The aim is a minimum direct gap of 6.804 eV for NaF (rock salt), within 0.030 eV, and the setting to vary is the pressure. Each run is an LDA calculation in FLEUR. The crystal structures had been relaxed beforehand with a different method, r2SCAN. Keep in mind that the only settings I am able to compute are 0, 2, 4 and 8 GPa.

To start, I take 0 GPa and get 6.136 eV. My first run used a setting at one end of the range, and the value came out too low. That leaves settings on one side only, so I try 2 GPa next, which gives 6.335 eV. From a straight line through the two latest points I estimate about 6.7 GPa. So I run at 8 GPa, the nearest setting available, and find 6.801 eV. The result lies within the tolerance of the target, so I am done after three runs.

Here I summarise all of the runs above, keeping the order in which I made them.

```
pressure (GPa)  minimum direct gap (eV)
0                                 6.136
2                                 6.335
8                                 6.801
```